To identify a crystal with a transverse speed of sound of 1.386 km/s (tolerance 0.100 km/s) among 11 crystals of space group Pm-3m, GFN1-xTB calculations were run in tblite 0.8.0 for one candidate at a time. For each candidate, the mean nearest-neighbour distance was already available from earlier calculations and is listed here.

| candidate | mean nearest-neighbour distance (Å) |
|---|---|
| Al4AsP3 | 2.569 |
| Ti4C3N | 2.130 |
| Si4Ge3Sn | 2.661 |
| V4CN3 | 2.035 |
| Ag4Br3Cl | 2.899 |
| HfV3C4 | 2.125 |
| Cu3AgBr4 | 2.774 |
| Cu4Br3Cl | 2.673 |
| ZrV3C4 | 2.127 |
| Ti4CN3 | 2.108 |
| CuAg3Br4 | 2.882 |

For crystals of space group Pm-3m, previous results indicated that a larger mean nearest-neighbour distance was mostly accompanied by a lower transverse speed of sound. This trend was used to choose the next candidate. The search began with Cu4Br3Cl, which gave 2.000 km/s. Since the value exceeded the target, the next candidate had a larger mean nearest-neighbour distance. This was CuAg3Br4 (2.882 Å), which gave 1.365 km/s. This crystal met the requirement, and the search ended after two runs.